### Which value of the biaxial strain in the (001) plane gives VAg3O4 (C2/c) the wanted density

The aim was a density of 6.44 g/cm³ for VAg3O4 (C2/c), within 0.01 g/cm³, by varying the biaxial strain in the (001) plane. Calculations used PET-OMAD-S in UPET 0.3.1. Only 0, +1, +2 and +3 % are available as settings for the runs.

We started at +2 %. This gives 6.40 g/cm³.

It is known that stretching a crystal usually lowers its density. The result so far was too low, so the next setting was +1 %. This gave 6.47 g/cm³. The search ended without a setting that meets the tolerance. The results for the neighbouring settings +1 % and +2 % bracket the target of 6.44 g/cm³, yet both miss it. +1 % comes closest, at 6.47 g/cm³. A linear fit between the two points crosses the target at about +1.4 %.